### In search of the right strain along [1-100] under uniaxial stress: the uniaxial stress of As (R-3m)

For As (R-3m), I searched for the strain along [1-100] under uniaxial stress that sets its uniaxial stress to -1.7 GPa, within 0.2 GPa, using r2SCAN+D3(BJ) in the unnamed code. The settings available to me were limited to -2, -1, +1 and +2 %.

I began with +2 %, which gives 1.9 GPa.

So far the value was too high. It is well established that more stretching needs more tensile stress, so the next setting to try was +1 %, and it gave 0.9 GPa.

By a straight line through the last two points, the target should lie around -1.6 %. At -2 %, the nearest setting, the result is -1.7 GPa.

That result lies within the tolerance, so three runs were all it took.

For completeness, here are all the runs described above, in the order I made them.

```
strain (%)  uniaxial stress (GPa)
2                             1.9
1                             0.9
-2                           -1.7
```